**Finding a crystal with a set band gap among crystals that contain sulfur**

Which of 8 crystals that contain sulfur has a band gap of 3.36 eV, within 0.10 eV? The band gap is calculated with RS-DDH in the unnamed plane-wave code, one candidate at a time. Structures were relaxed beforehand with HSE06. The mean atomic mass of each candidate, known beforehand, is listed below.

```
candidate  structure  mean atomic mass (u)
LaNbS4          C2/c                  60.0
Mg2TeS            Cm                  52.1
Mg4Te3S           Cm                  64.0
SnS2           Fd-3m                  60.9
Mg4TeS3           Cm                  40.1
La2TaNbS8         C2                  67.3
MgS         wurtzite                  28.2
GeS2           I-42d                  45.6
```

Among crystals that contain sulfur, a higher mean atomic mass has mostly gone with a smaller band gap in earlier results, and the search uses this. First run: MgS, giving 5.31 eV. Above the target. Next is GeS2, whose mean atomic mass is higher at 45.6 u, with a result of 4.11 eV. Linear estimate: mean atomic mass ≈ 56.5 u. Closest remaining candidate: LaNbS4, at 60.0 u. Result: 1.06 eV. The linear estimate is a mean atomic mass of about 49.1 u. Of the remaining candidates, Mg2TeS comes closest with 52.1 u, and it gives 3.31 eV. That is the crystal sought. Search complete after four runs.